# A target volume per atom among crystals of the CsCl type that contain gold

This section seeks, among 9 crystals of the CsCl type that contain gold, one whose volume per atom is 17.0 Å³ within 0.7 Å³. Each candidate is calculated in turn with r2SCAN+rVV10 in VASP 6.6.1.

For all candidates, the known mean atomic mass is given in the following table.

| candidate | mean atomic mass (u) |
|---|---|
| LaAu | 168 |
| LiAu | 102 |
| RbAu | 141 |
| LuAu | 186 |
| ZnAu | 131 |
| CdAu | 155 |
| TiAu | 122 |
| CsAu | 165 |
| MgAu | 111 |

Within crystals of the CsCl type that contain gold, earlier results show that the volume per atom is mostly larger where the mean atomic mass is higher. This tendency guides the selection.

First, RbAu is calculated, giving a volume per atom of 33.0 Å³. The result is too high, so the next candidate should have a lower mean atomic mass: LiAu, at 102 u, which gives 14.6 Å³. Drawing a straight line through the last two results places the target near a mean atomic mass of 107 u. The closest remaining candidate is MgAu, with 111 u, which yields 17.3 Å³. This crystal is therefore the one that was sought.